### Determination of the pressure giving a set lattice parameter c for BeCdSi2P4 (I-4)

We seek the pressure that brings the lattice parameter c of BeCdSi2P4 (I-4) to 10.04 Å, within 0.02 Å, using PBEsol calculations in GPAW. The admissible settings are 0, 4, 8, 12 and 16 GPa, and no others.

Starting at 0 GPa: 10.45 Å. The value so far is too high. Since pressure usually shortens the lattice parameters, the next setting is 4 GPa, on the side this indicates. It gives 10.32 Å. By a straight line through the last two points, the target lies at about 12.6 GPa. Next run at 12 GPa, the nearest possible setting, gives 10.10 Å. The last two runs, joined by a straight line, put the target near 14.2 GPa. Run at 16 GPa, the closest available: 10.01 Å. No setting meets the target. The neighbouring settings 12 GPa and 16 GPa give results on either side of 10.04 Å, but neither lies within the tolerance. The closer is 16 GPa, with 10.01 Å. Linear interpolation between the two results reaches the target at about 14.7 GPa.